Using PBEsol in VASP, we search for the biaxial strain in the (100) plane at which the in-plane stress of Si4SnC5 (I-4m2) equals 12.984 GPa within 1.000 GPa. Keep in mind that runs exist for -3, -1.5, +1.5 and +3 % only.

Starting at +1.5 %, we obtain 7.032 GPa.

At this point the result is too low, and more stretching needs more tensile stress. The search therefore continues with +3 %, which yields 13.407 GPa. This lies within the tolerance of the target, so no further runs are needed.